To find which of 9 crystals with the zinc-blende structure reaches a volume per atom of 11.0 Å³ within 0.6 Å³, the volume per atom is calculated for one candidate after another with RPBE+D3(BJ) in VASP 6.6.1.

Each candidate's mean atomic mass is available in advance, as listed here.

<table>
<tr><th>candidate</th><th>mean atomic mass (u)</th></tr>
<tr><td>GaF</td><td>44.4</td></tr>
<tr><td>BAs</td><td>42.9</td></tr>
<tr><td>ZnSe</td><td>72.2</td></tr>
<tr><td>AlN</td><td>20.5</td></tr>
<tr><td>CdTe</td><td>120.0</td></tr>
<tr><td>InAs</td><td>94.9</td></tr>
<tr><td>AuW</td><td>190.4</td></tr>
<tr><td>MgO</td><td>20.2</td></tr>
<tr><td>GaN</td><td>41.9</td></tr>
</table>

In earlier results for crystals with the zinc-blende structure, the volume per atom is mostly larger when the mean atomic mass is higher. This is used to choose the next candidate.

1. The search starts with AuW, which gives 21.4 Å³.
2. The result exceeds the target. Next is a crystal with a lower mean atomic mass, CdTe (120.0 u), which gives 31.0 Å³.
3. With CdTe, the result went the wrong way, so the mean atomic mass is not all that counts. The search goes on from here. Since the value is above the target, a candidate with a lower mean atomic mass follows: MgO, at 20.2 u. Result: 11.0 Å³.

This is the crystal sought, and the search ends.